Choice of pressure for a set mean nearest-neighbour distance of AlGa6InSb8 (F-43m)

Which pressure gives AlGa6InSb8 (F-43m) a mean nearest-neighbour distance of 2.638 Å? The tolerance is 0.002 Å. Runs with PET-MAD-S 1.6 in UPET 0.3.1 settle this. Runs are available only at the following settings: 0, 0.5, 1, 1.5 and 2 GPa.

Run one is at 0 GPa. It gives 2.672 Å.

It is known that pressure usually brings the atoms closer together. The value reached so far is too high. The next run therefore uses 0.5 GPa. Its result is 2.663 Å.

By a linear estimate, the target lies near 1.89 GPa. The next run uses 2 GPa, which is nearest. It gives 2.638 Å.

This lies within the tolerance, and the search ends.